### Target lattice parameter b of Al3Ga2InAs6 (Cm): scan over share of As replaced by P

The lattice parameter b of Al3Ga2InAs6 (Cm) was to be brought to 3.9119 Å, within 0.0070 Å, by choice of the share of As replaced by P. The runs used r2SCAN in the unnamed code. No runs were possible between or beyond the listed settings, which were 0, 16.7, 66.7, 83.3 and 100 %.

The run at 16.7 % came first and gave 4.0273 Å. The value was too high. With only one run, the direction was unknown, so a second run followed at 66.7 %, giving 3.9563 Å. A straight line through the last two runs reached the target at about 98 %. The nearest setting available, 100 %, gave 3.9075 Å. This was within the tolerance, and the search ended after three runs.

The table below records every run in the order in which it was carried out.

| share replaced (%) | b (Å) |
|---|---|
| 16.7 | 4.0273 |
| 66.7 | 3.9563 |
| 100 | 3.9075 |